The band gap of crystals that contain indium and the search for a target value

The aim was to find, among 11 crystals that contain indium, a crystal with a band gap of 3.797 eV within 0.080 eV. Calculations used r2SCAN in the unnamed code, one candidate after another. Earlier calculations give the formation energy of every candidate. These values are listed below.

| candidate | formation energy (eV/atom) |
|---|---|
| Nb3In (P4/mmm) | −0.0858 |
| Ga2In2As3P (R3m) | −0.3993 |
| Al5InAs6 (C222) | −0.5874 |
| Zn4AlInO7 (P6_3/mmc) | −1.9868 |
| ScInN2 (Fd-3m) | −1.0290 |
| In2Ni (CdI2 type) | 0.0751 |
| InNi2As (Pmn2_1) | −0.2540 |
| AlGaIn2P4 (Cm) | −0.4913 |
| Y5In3O12 (P1) | −3.0660 |
| In3SbAs2 (Pm) | −0.3225 |
| GaIn3P4 (Pmm2) | −0.3960 |

We guided the choice by a trend seen in earlier results for crystals that contain indium. Those with a higher formation energy mostly show a smaller band gap. The first calculation, for Zn4AlInO7, gives 1.785 eV. The result falls short of the target. Y5In3O12, with its lower formation energy of −3.0660 eV/atom, gives 3.750 eV. This is the crystal that was sought.